The aim is to find the share of S replaced by O at which SnS2 (Fd-3m) has a mean nearest-neighbour distance of 2.394 Å, to within 0.030 Å. The runs use MACE-MPA-0 in MACE 0.3.16. Calculations can be done at 0, 12.5, 50, 75 and 100 % and at no other setting.

The first run, at 50 %, gives 2.287 Å. That is too low. One run alone does not tell which way to go, so the next is at 100 %. It gives 2.126 Å. A straight line through the last two runs reaches the target at about 17 %. The nearest available setting is 12.5 %, which gives 2.455 Å. No setting meets the target. 12.5 % and 50 % are neighbours, and 2.394 Å lies between their results, but neither is within the tolerance. The closest is 12.5 %, at 2.455 Å. A straight line between the two reaches 2.394 Å at about 26 %.